Finding the biaxial strain in the (001) plane that gives GeN2 (Pa-3) a chosen static permittivity

The question here is at which biaxial strain in the (001) plane the static permittivity of GeN2 (Pa-3) reaches 15.03, to within 0.05. We answer it with r2SCAN+D3(BJ) calculations in the unnamed plane-wave code. The calculations can only be run at the following settings: 0, +0.5, +1 and +1.5 %.

At 0 %, the starting point, the calculation yields 14.44. We started at the edge of the range of settings. That result was too low, which left only the settings on one side as candidates. Of these, +1 % came next, with a result of 15.05. This result meets the target within the tolerance, so we stopped the search at this point.